**Tuning the minimum direct gap of Pb3Te2Se (P-3m1) by pressure**

Task: find the pressure at which the minimum direct gap of Pb3Te2Se (P-3m1) reaches 0.63 eV, within 0.01 eV. Calculations with PBE in Quantum ESPRESSO answer this. Runs are possible only at 0, 1, 2 and 3 GPa.

A first calculation at 0 GPa yields 0.69 eV.

The first run already used a setting at the end of the range, and its value came out too high. That leaves only the settings on one side of it, so the next run uses 1 GPa. It gives 0.63 eV. With this result inside the tolerance, the search ends. It took two runs.